### Finding the strain along [001] under uniaxial stress that gives W2MoO9 (Cmmm) a chosen mean nearest-neighbour distance

Task: find the strain along [001] under uniaxial stress at which W2MoO9 (Cmmm) has a mean nearest-neighbour distance of 1.8941 Å, give or take 0.0006 Å. Each run uses PBEsol in VASP. Only a fixed set of settings is allowed: -0.75, 0, +0.75 and +1.5 %.

To begin, we take 0 %. This yields 1.9006 Å.

So far the value is too high. Since stretching a crystal usually moves its atoms apart, the search moves to -0.75 %. The result is 1.8943 Å.

The result falls within the tolerance. No further runs are needed.